We want to know at which share of S replaced by Se the lattice parameter a of AlAgS2 (P3m1) reaches 3.56 Å, within 0.01 Å. We answer this with PBEsol calculations in CP2K. Runs are available at 0, 5.56, 12.5 and 25 % and at no other settings.

We begin at 0 % and obtain 3.51 Å. With the starting setting at the edge of what is available and its result below the target, the search can only proceed in one direction. It moves to 12.5 %, where the calculation returns 3.54 Å. Drawing a straight line through the last two points puts the target near 20.8 %. We run the closest available setting, 25 %, and obtain 3.56 Å. With this result inside the tolerance, we stop after three runs.